To find the pressure at which ScAl2BiO6 (I-42m) has a mean nearest-neighbour distance of 1.9578 Å within 0.0010 Å, runs at several settings are calculated with PBEsol in GPAW. Calculations are available only at 0, 2, 4 and 8 GPa.

The calculation at 0 GPa, the first in the series, gives 1.9689 Å. So far the value is too high. It is known that pressure usually brings the atoms closer together, and this points to 2 GPa as the next setting. The calculation there gives 1.9635 Å. On a straight line through the last two runs, the target falls at roughly 4.1 GPa. The next run is therefore at 4 GPa, which gives 1.9583 Å. Since the value is now within the tolerance, no further runs are needed. The search took three runs in all.